Which of 10 crystals of two elements has a Young's modulus of 268 GPa, within 3 GPa? The Young's modulus is calculated for one candidate at a time with MACE-MPA-0+D3(BJ) in MACE 0.3.16. From earlier calculations, the formation energy values are as follows.

| candidate | formation energy (eV/atom) |
|---|---|
| GaTe (P6_3mc) | −0.33 |
| ZrSe2 (CdI2 type) | −1.35 |
| InSe (R3m) | −0.50 |
| ZnO (zinc blende) | −1.57 |
| GeO2 (Fd-3m) | −1.67 |
| Bi2Te3 (R-3m) | −0.25 |
| SiO2 (R32) | −2.95 |
| HfO2 (rutile) | −3.76 |
| Ga2S5 (C2/m) | −0.45 |
| HfO2 (I4_1/amd) | −3.76 |

The choice follows a trend seen in earlier results for crystals of two elements: where the formation energy is higher, the Young's modulus is mostly lower.

Starting with GeO2 gives a Young's modulus of 84 GPa. Too low. The next choice is HfO2 (rutile), whose formation energy is lower at −3.76 eV/atom. It yields 268 GPa. It matches the target of 268 GPa. Search complete after two runs.